### Crystals that contain lead: locating a target formation energy

This entry seeks, among 12 crystals that contain lead, one with a formation energy of −1.836 eV/atom, within 0.100 eV/atom. The formation energy is calculated for one candidate at a time with PBEsol in VASP 6.6.1. From earlier calculations, the volume per atom of every candidate is already known:

| candidate | structure | volume per atom (Å³) |
|---|---|---|
| ZnSnPb3S5 | I4mm | 24.0 |
| BaHf2PbO6 | Amm2 | 14.2 |
| Ni3Pt3Pb2 | P-4m2 | 15.2 |
| LaAgPbTeO6 | F-43m | 14.1 |
| BaPbO3 | I4/mcm | 15.6 |
| Cd3PbSe2S2 | I4/mmm | 22.5 |
| SrRu2PbO6 | Fm-3m | 12.1 |
| SrZr2PbO6 | Amm2 | 14.3 |
| Ge4PbTe2Se3 | I4mm | 25.5 |
| ZrHfPb2O6 | Imm2 | 14.3 |
| Cd2SnPb2Te5 | R3m | 30.3 |
| Cs2Pb2I3Br3 | Cmmm | 44.9 |

Among crystals that contain lead, a larger volume per atom has mostly gone with a higher formation energy in earlier results, and the search uses this to choose.

1. Starting with Cd2SnPb2Te5 gives −0.306 eV/atom.
2. Too high a value calls for a smaller volume per atom. The candidate BaPbO3, with 15.6 Å³, is calculated next and gives −1.793 eV/atom.

Here the crystal that was looked for is found, and no further candidates are needed.